## Minimum direct gap of AlGa3O6 (Cm) as a function of strain along [100] under uniaxial stress

We look for the strain along [100] under uniaxial stress at which AlGa3O6 (Cm) has a minimum direct gap of 2.52 eV, within 0.01 eV. The runs use PBE in GPAW with local orbitals. The crystal structures had been relaxed with PBEsol beforehand. Runs can be carried out at 0, +1.2, +2.4 and +3.6 % and at no other setting.

The first run, at 0 %, gives 2.68 eV. The first run lies at a limit of the range, and its result is too high. Only one direction is left. The run at +2.4 % gives 2.58 eV. From the last two runs, a straight line puts the target near +3.8 %. Taking the closest setting, +3.6 %, gives 2.52 eV. The tolerance is met, so no further run is needed.

All runs are summarised below, in the order of execution.

```
strain (%)	minimum direct gap (eV)
0	2.68
2.4	2.58
3.6	2.52
```